We searched 10 crystals that contain cadmium for one with a formation energy of -1.2343 eV/atom (within 0.0800 eV/atom). Candidates were calculated one after another with PET-MAD-S 1.6+D3(BJ) in UPET 0.3.1. The table below lists the volume per atom of each candidate, taken from earlier calculations.

```
candidate	structure	volume per atom (Å³)
Ca2CdSnF8	P4mm	14.242
Cd2HgTe2Se	Imm2	32.621
Zn2CdHgTe4	R3m	31.235
Cd4TeSe3	P-43m	29.880
CdHgS2	P3m1	25.358
MgCd3Te2SeS	Pmm2	29.800
Zn4CdSe4S	Imm2	22.785
CdHgSeS	P3m1	27.045
Al2CdS4	spinel	19.222
NaCdF3	cubic perovskite	16.230
```

The choice followed earlier results for crystals that contain cadmium, in which a larger volume per atom was mostly accompanied by a higher formation energy.

The first candidate was Zn2CdHgTe4, and its formation energy came out as -0.4460 eV/atom.

This was too high, so a crystal with a smaller volume per atom came next: CdHgS2, whose volume per atom is 25.358 Å³. It gave -0.5617 eV/atom.

Since the result was too high, we chose Al2CdS4, with a smaller volume per atom (19.222 Å³). Its result was -1.2309 eV/atom.

That matched the target of -1.2343 eV/atom, and no further crystals were checked.